The question is which pressure brings the lattice parameter a of HfSiO4 (Cmmm) to 6.2963 Å, within 0.0020 Å. Calculations with PBEsol in VASP 6.6.1 answer it. The set of possible settings is limited to 0, 1.5, 3 and 4.5 GPa.

The first run, at 0 GPa, gives 6.3293 Å. So far the result is too high. Since pressure usually shortens the lattice parameters, the next setting is 3 GPa. It gave 6.3066 Å. A straight line through the last two results points to roughly 4.4 GPa. The next run uses 4.5 GPa, the nearest setting. It yields 6.2958 Å. The result lies within the tolerance. No further runs are needed.